### Finding a crystal with a chosen change in volume per atom among point defects in crystals that contain lead

The question here is which of 11 point defects in crystals that contain lead has a change in volume per atom of 1.76 %, within 0.10 %. The change in volume per atom is calculated one candidate at a time with PBE in Quantum ESPRESSO 7.5. Previous calculations have established the distance to the site's neighbours of each candidate. These values are collected here.

| candidate | crystal structure | defect | mean distance to neighbours (Å) |
|---|---|---|---|
| ScNbPb2O6 | Amm2 | 16.7% N | 2.2241 |
| Pb6SeS5 | C2/m | 16.7% Bi | 2.9256 |
| PbO2 | P4_2/mnm | F-doped, cell of 24 atoms | 2.3749 |
| Pb2PF | R-3m | 25% S | 2.9482 |
| La6SnPb | P4/mmm | 8.33% Ca | 3.5932 |
| La2TiPbO6 | R-3 | Bi-doped, cell of 40 atoms | 2.2368 |
| PbTe | rock salt | Bi-doped, cell of 32 atoms | 3.2360 |
| SiPbO3 | cubic perovskite | F-doped, cell of 40 atoms | 2.1143 |
| SnPb3S4 | P4/mmm | 6.25% I | 3.2281 |
| Pb2TeS | R-3m | 25% As | 3.0903 |
| BaZr2PbO6 | Pmm2 | 16.7% F | 2.2644 |

Among point defects in crystals that contain lead, a larger distance to the site's neighbours has mostly gone together with a smaller change in volume per atom in earlier results. The search uses this as a guide. A first calculation, for F-doped SiPbO3, yields 2.94 %. To bring the value down, we go to a larger distance to the site's neighbours. The candidate F-doped PbO2, at 2.3749 Å, gives 1.77 %. This crystal is the one sought, and the search ends with two runs in total.